# Which of the crystals of space group I4mm that contain oxygen has the effective electron mass we want

Among 12 crystals of space group I4mm that contain oxygen, we want the one that reaches an effective electron mass of 0.50 mₑ, within 0.01 mₑ. We compute the effective electron mass with r2SCAN in the unnamed plane-wave code, one crystal after another. We know the band gap of every candidate from earlier calculations. The table shows them.

| candidate | band gap (eV) |
|---|---|
| KNa2AgO2 | 2.192 |
| Ca4BiPO | 1.439 |
| Y4Cu4SeS3O4 | 1.902 |
| Y2Bi3SbBr2O8 | 1.520 |
| Ca4BiAsO | 1.454 |
| BaSr2CaSb2O | 1.268 |
| Th4Se3SO4 | 1.306 |
| Ca4BiSbO | 1.264 |
| Ac4Br3ClO4 | 4.787 |
| YBiTeO2 | 1.220 |
| KNa2LiO2 | 2.320 |
| Sr2Ca2BiSbO | 1.169 |

If we look at earlier results for crystals of space group I4mm that contain oxygen, a larger band gap mostly comes with a larger effective electron mass. We choose the next candidate with that in mind. The first candidate is KNa2LiO2, which gives 0.42 mₑ. That lands too low. We choose Ac4Br3ClO4, which has a larger band gap of 4.787 eV, and get 0.51 mₑ. This crystal fits 0.50 mₑ, and the search ends here after two runs.